Task: find the strain along [010] under uniaxial stress at which the mean nearest-neighbour distance of Ga3P2N (Cc) reaches 2.104 Å, within 0.001 Å. Calculations with SevenNet-l3i5 in SevenNet 0.13.0. Runs are available only at -2.4, -1.6, -0.8 and 0 %.

First run at 0 % gives 2.113 Å.

Because stretching a crystal usually moves its atoms apart, a value that is too high calls for a step toward −1.6 %. Run at −1.6 %: 2.107 Å.

Estimate by straight line: −2.40 %. Next run at −2.4 %: 2.104 Å.

This is within the tolerance around the target of 2.104 Å, so the search ends here after three runs.

Table of runs, in the sequence in which they were carried out:

<table>
<tr><th>strain (%)</th><th>mean nearest-neighbour distance (Å)</th></tr>
<tr><td>0</td><td>2.113</td></tr>
<tr><td>−1.6</td><td>2.107</td></tr>
<tr><td>−2.4</td><td>2.104</td></tr>
</table>